Target for this search: a volume per atom of 42.030 Å³, within 0.700 Å³, among 11 crystals that contain sodium. Candidates are calculated in turn with PBE in VASP. Known values of mean atomic mass for the candidates are collected below.

<table>
<tr><th>candidate</th><th>mean atomic mass (u)</th></tr>
<tr><td>Na2WSe4 (P-62m)</td><td>78</td></tr>
<tr><td>KNaH2Se2 (Pm)</td><td>37</td></tr>
<tr><td>Na2MnO3 (C2/m)</td><td>25</td></tr>
<tr><td>NaAuSe (Cmme)</td><td>100</td></tr>
<tr><td>NaBiTe2 (P3m1)</td><td>122</td></tr>
<tr><td>Rb3NaH4 (Pmmm)</td><td>35</td></tr>
<tr><td>Na3CuCl4 (P-43m)</td><td>34</td></tr>
<tr><td>NaBr (CsCl type)</td><td>51</td></tr>
<tr><td>NaCl (rock salt)</td><td>29</td></tr>
<tr><td>NaGaP2S7 (C2)</td><td>34</td></tr>
<tr><td>NaAgGeO3 (Pmm2)</td><td>42</td></tr>
</table>

Earlier results for crystals that contain sodium show that those with a higher mean atomic mass mostly have a larger volume per atom. This guides the choice among the candidates.

The search begins with Na2MnO3, which gives 10.700 Å³.

Since the result is too low, NaBiTe2 is chosen next for its higher mean atomic mass of 122 u, and it gives 42.002 Å³.

The search is complete after two runs, since this crystal meets the target.